# Target in-plane stress of ScZnAlO4 (R3m): search over biaxial strain in the (0001) plane

The in-plane stress of ScZnAlO4 (R3m) is to reach -6.365 GPa, within 0.600 GPa, by choice of the biaxial strain in the (0001) plane. Runs use MACE-MPA-0 in MACE 0.3.16. No settings other than -2, -1, +1 and +2 % are available for runs.

First run at +1 %: 2.779 GPa.

So far the result is too high, and because more stretching needs more tensile stress, the search moves to -2 %: -6.397 GPa.

This meets the target within the tolerance. The search ends after two runs.